I searched for the pressure at which the change in volume per atom of SrBi2O6 (P-31m) is -12.132 %, give or take 0.400 %, using PBEsol in the unnamed plane-wave code. Keep in mind that the calculations can only be done at 3, 6, 9 and 12 GPa.

The run at 9 GPa came first, with -9.703 %. Too high, but with only one run I couldn't tell which way to move. A second run at 3 GPa gave -3.815 %.

Going by a straight line through the last two points, about 11.5 GPa should hit the target. The nearest setting, 12 GPa, gave -12.058 %. That was close enough, so the search ended after three runs.